### Adjusting biaxial strain in the (10-10) plane to reach a target density for MoP (P6_3/mmc)

The question is which biaxial strain in the (10-10) plane brings the density of MoP (P6_3/mmc) to 7.162 g/cm³, within 0.020 g/cm³. It is answered by PET-MAD-S 1.6 calculations carried out with UPET. Runs are available at -1.5, 0, +1.5 and +3 % and at no intermediate or further settings.

The run at 0 % is the first and gives 7.307 g/cm³. It is known that stretching a crystal usually lowers its density. With the current value too high, this points to +3 % as the next setting. The run gave 7.012 g/cm³. Drawing a straight line through the last two points puts the target near +1.5 %. The run at +1.5 %, the nearest available setting, gives 7.158 g/cm³. The result is within the tolerance, which ends the search. In total, three runs were needed.

The runs described above are listed in the following table in order of execution.

```json
[
  {"strain (%)": 0, "density (g/cm³)": 7.307},
  {"strain (%)": 3, "density (g/cm³)": 7.012},
  {"strain (%)": 1.5, "density (g/cm³)": 7.158}
]
```